The question is which pressure brings the lattice parameter c of PtWSnSe6 (P3m1) to 16.953 Å, within 0.030 Å. Calculations with rev-vdW-DF2 in VASP 6.6.1 answer it. Runs are possible only at 0, 0.5, 1 and 2 GPa.

Run one is at 0 GPa. It gives 17.593 Å.

So far the result is too high. Since pressure usually shortens the lattice parameters, the next setting is 0.5 GPa. It gave 17.392 Å.

A straight line through the last two results points to roughly 1.59 GPa. The next run uses 2 GPa, the nearest setting. It yields 16.943 Å.

The result lies within the tolerance. No further runs are needed.